The aim is a volume per atom of 9.984 Å³ (tolerance 0.020 Å³) for Zn2SiSnO6 (R3), to be reached by adjusting the biaxial strain in the (11-20) plane. All runs are carried out with LAMMPS 22 Jul 2025 at the rigid-ion Morse level. Calculations are available only at the settings 0, +1, +2 and +3 %.

A first calculation is made at 0 %, with the result 9.864 Å³.

A value that is too low has been obtained up to this point. Given that stretching a crystal usually gives it more volume, the next run is made at +2 %. The result is 10.096 Å³.

From a straight line through the two latest points, the target is expected at about +1.0 %. A run at +1 %, the nearest possible setting, gives 9.979 Å³.

The tolerance is met, and no further runs are needed. In all, three runs were made.